# Finding the strain along [001] under uniaxial stress at which Sr2ZnBi2 (Ibam) reaches a chosen mean nearest-neighbour distance

This part asks at which strain along [001] under uniaxial stress the mean nearest-neighbour distance of Sr2ZnBi2 (Ibam) comes to 3.005 Å, with a tolerance of 0.001 Å. To answer this, calculations were run with r2SCAN in VASP 6.6.1. It should be kept in mind that runs are possible only at -1.2, 0, +1.2 and +2.4 %.

At 0 %, the first calculation gives 3.009 Å. At this stage the value is too high. Since stretching a crystal usually moves its atoms apart, the search moved to -1.2 %, and the calculation there gave 3.005 Å. With this value inside the tolerance, the search is finished.